The goal is a density of 6.924 g/cm³ for CrSb2 (Pnn2), within 0.030 g/cm³. The setting varied is the biaxial strain in the (010) plane. Calculations use PBE in VASP 6.6.1. Runs are possible only at the following settings: -3, -1.5, 0, +1.5 and +3 %.

The search starts at 0 %. The result is 7.093 g/cm³. The value so far is too high. Since stretching a crystal usually lowers its density, the next setting is taken from the side this points to. That setting is +3 %. It gives 6.784 g/cm³. The last two results define a straight line. This line meets the target at about +1.6 %. The next run uses the nearest setting, +1.5 %, and gives 6.937 g/cm³. The result is close enough to the target. The search finishes after three runs.

The following table summarizes every run. Rows follow the order in which the runs were made.

| strain (%) | density (g/cm³) |
|---|---|
| 0 | 7.093 |
| 3 | 6.784 |
| 1.5 | 6.937 |